To find the biaxial strain in the (001) plane at which SiGe9 (I-4m2) has a volume per atom of 23.8 Å³ (within 0.1 Å³), I ran a series of PBEsol calculations with CP2K. Keep in mind that the available settings are limited to -2.4, -1.2, 0, +1.2 and +2.4 %.

The search begins at 0 %, which gives 23.4 Å³. At this point the result is too low. We know that stretching a crystal usually gives it more volume, so the search moves to +1.2 %, and that run gives 23.7 Å³. That is within the tolerance of the target, so the search stops here.